We wish to identify which of 15 crystals that contain cadmium comes within 0.020 Å of a mean nearest-neighbour distance of 2.985 Å. Each candidate is calculated separately in UPET 0.3.1 with PET-OMAD-S. We already know the mean atomic mass of all candidates. It is listed below.

```
candidate,structure,mean atomic mass (u)
Zn3CdTe4,Pm-3m,102.4
CdSe,rock salt,95.7
CdPb3Te2S2,R-3m,131.7
ZnCdTeSe,Pmm2,96.1
Cd3Bi2,Pn-3m,151.0
V6CdGe,Pm-3,61.3
Mg2Zn3CdSe5S,P3m1,65.3
MgCd5Se3S3,P3m1,76.6
GaCd,Pnma,91.1
CdSnAsN,R3m,80.0
Mg3Cd2Se2S3,R3m,55.2
Cd8TeSe7,C2/m,98.7
ZnCd3Te4,Pm-3m,114.1
Cd2HgTe2S,Imm2,118.8
Zn2Cd,P6/mmm,81.1
```

Among crystals that contain cadmium, a higher mean atomic mass has mostly gone together with a larger mean nearest-neighbour distance in earlier results. This helps us decide which candidate to try next.

A first calculation is made for CdSe. The result is 2.815 Å.

Because this is too low, the next run is for ZnCd3Te4, a crystal with a higher mean atomic mass (114.1 u). It yields 2.963 Å.

A straight line through the last two results places the target at a mean atomic mass of about 116.8 u. Of the remaining candidates, Cd2HgTe2S comes nearest, with 118.8 u, and it gives 2.686 Å.

Against our expectation, Cd2HgTe2S takes us further from the target. Evidently the mean atomic mass does not determine the result on its own. Since the value is too low, the next candidate should have a higher mean atomic mass. We take Cd3Bi2 (151.0 u) and find 2.980 Å.

Its value matches the target of 2.985 Å within the tolerance, so this crystal is the one we sought.